# Finding the biaxial strain in the (0001) plane that gives Al3AsP2 (P3m1) a chosen mean nearest-neighbour distance

At which biaxial strain in the (0001) plane does the mean nearest-neighbour distance of Al3AsP2 (P3m1) reach 2.377 Å, within 0.001 Å? PBEsol calculations in VASP 6.6.1 answer this. Runs are possible at -2.4, -1.6, -0.8 and 0 %, and at no other setting.

At 0 %, the first calculation yields 2.382 Å.

The current result is too high. We use the fact that stretching a crystal usually moves its atoms apart and choose −0.8 % as the next setting. This run gives 2.377 Å.

We accept this result, since it falls within the tolerance around the target 2.377 Å. The search ends after two runs.